Which of 10 crystals that contain cobalt has a density of states near the Fermi level of 0.537 states/eV per atom, within 0.040 states/eV per atom? The density of states near the Fermi level is calculated for one candidate at a time with revPBE in Elk. The crystal structures were relaxed with PBEsol before these calculations. Known values of mean atomic mass for all candidates:

| candidate | structure | mean atomic mass (u) |
|---|---|---|
| CoSi | NiAs type | 43.51 |
| CoRh | WC type | 80.92 |
| CoSi | zinc blende | 43.51 |
| CoAg | R-3m | 83.40 |
| Mn2FeCo | Immm | 56.16 |
| CoNiB2 | Amm2 | 34.81 |
| CoSi | rock salt | 43.51 |
| CoSi | CsCl type | 43.51 |
| CoRh | R-3m | 80.92 |
| CoSi | P6_3/mmc | 43.51 |

Since earlier results for crystals that contain cobalt show a higher density of states near the Fermi level mostly where the mean atomic mass is higher, the candidates are chosen with this in mind.

For Mn2FeCo, the first candidate, the result is 1.290 states/eV per atom. With the value above the target, CoNiB2 is tried next for its lower mean atomic mass of 34.81 u. The result is 0.512 states/eV per atom. Since the result falls within the tolerance of the target, this crystal is the answer and the search ends.